### Screening crystals of three elements by effective electron mass

We look for an effective electron mass of 0.15 mₑ, within 0.02 mₑ, among 9 crystals of three elements. One crystal is calculated at a time. The method is r2SCAN, and the program is the unnamed code. Earlier calculations give the band gap for every candidate. They are listed here.

| candidate | structure | band gap (eV) |
|---|---|---|
| CsK3F4 | Pm-3m | 5.8 |
| Y3AlO6 | R3 | 5.2 |
| TiAl2Ru | F-43m | 0.6 |
| YAuO2 | R-3m | 3.0 |
| MgCd3Se4 | P-43m | 1.6 |
| ZrCdO3 | R3c | 3.2 |
| AlGa4Sb5 | R3m | 0.5 |
| K3MoI6 | Fm-3m | 2.1 |
| Zn7CdO8 | Amm2 | 0.9 |

Among crystals of three elements, a larger band gap usually goes with a larger effective electron mass. The search uses this to pick the next candidate.

The first candidate is AlGa4Sb5. Its effective electron mass comes out as 0.04 mₑ. The last result is too low. A larger band gap should help, so MgCd3Se4 (1.6 eV) is calculated. It gives 0.14 mₑ. This crystal is the one that was searched for.